## Matching a wanted formation energy within crystals that contain tungsten

This section describes a search over 14 crystals that contain tungsten. The target is a formation energy of −0.65 eV/atom, with a tolerance of 0.02 eV/atom, and each formation energy is computed with r2SCAN+D3(BJ) in VASP, one candidate at a time.

Earlier calculations provide the mean nearest-neighbour distance of every candidate, as summarized in the following table.

```
candidate          mean nearest-neighbour distance (Å)
W2SeS3 (P3m1)                                   2.4273
W3MoS8 (P-6m2)                                  2.4039
W3MoSe4S4 (Pm)                                  2.4464
W2TeSe3 (C2/m)                                  2.5615
Nb2W2Te2SeS5 (Pm)                               2.4923
Hf2W2SeS7 (Pm)                                  2.4524
WMo3Se8 (Pm)                                    2.5361
WMoSe3S (P3m1)                                  2.4885
WSnS4 (P-3m1)                                   2.4945
WMoTe4 (Pmn2_1)                                 2.7382
W4TeSe4S3 (P3m1)                                2.4976
Ta2W2TeSe7 (Pm)                                 2.5617
WMo2S6 (P-6m2)                                  2.4019
ZrWSe2S2 (Pm)                                   2.4874
```

Earlier results suggest a useful rule for crystals that contain tungsten: those with a larger mean nearest-neighbour distance mostly have a higher formation energy. The search followed this rule.

First we calculate W3MoS8 and obtain −1.00 eV/atom. Since the value is too low, the next choice is WMo3Se8, with a larger mean nearest-neighbour distance of 2.5361 Å. Its result is −0.61 eV/atom. A linear estimate from the last two results gives a mean nearest-neighbour distance of about 2.5225 Å. The closest remaining candidate is W4TeSe4S3, at 2.4976 Å. It gives −0.65 eV/atom. W4TeSe4S3 gives −0.65 eV/atom and meets the target after three runs.